Selecting from crystals that contain zirconium on the basis of longitudinal speed of sound

Which of 16 crystals that contain zirconium has a longitudinal speed of sound of 4.8 km/s, within 0.1 km/s? The longitudinal speed of sound is calculated with MACE-MPA-0 in MACE for one candidate at a time.

Earlier calculations provide the volume per atom for every candidate, as collected in the following table.

| candidate | structure | volume per atom (Å³) |
|---|---|---|
| BaZr2PbO6 | Cmcm | 15.11 |
| ZrHf3O8 | I-42d | 14.44 |
| Zr2TiSiO8 | C2/m | 11.23 |
| Zr2Ta5NbSi4 | Cmm2 | 16.89 |
| Zr3MoN2 | Imm2 | 15.27 |
| BaSrZrRuO6 | Cm | 14.01 |
| ZrHf4C4O | R3m | 12.53 |
| ZrCrN2 | P4/mmm | 10.73 |
| ZrRu2W | P4/mmm | 16.56 |
| Ba3ZrSn2O9 | P-3m1 | 14.90 |
| ZrTeO | P2_13 | 17.83 |
| BaSrZrTiO6 | Pmm2 | 14.11 |
| ZrHf4N5 | I4/m | 11.77 |
| Zr2HfTaN4 | P-6m2 | 11.63 |
| ZrHf3Nb2N6 | P-3m1 | 11.56 |
| ZrOs | CsCl type | 17.80 |

Earlier results for crystals that contain zirconium show that those with a larger volume per atom mostly have a lower longitudinal speed of sound, which guides the choice among these candidates. To begin with, Zr2HfTaN4 is calculated and yields 6.7 km/s. Next, because the value is too high, comes ZrRu2W, whose volume per atom of 16.56 Å³ is larger. Its result is 4.9 km/s. The crystal thus meets the target within the tolerance, and the search ended.